This section determines the strain along [010] under uniaxial stress that brings the volume per atom of Al8Mo3 (C2/m) to 14.79 Å³, to within 0.01 Å³, using r2SCAN as implemented in the unnamed code. Calculations are available only at the settings -3, -2, -1 and 0 %.

The initial run is made at -3 % and gives 14.72 Å³. It is established that stretching a crystal usually gives it more volume. Since the value so far is too low, the search moved to -2 %, where the calculation gave 14.79 Å³. This is close enough to the target of 14.79 Å³, and the search stops.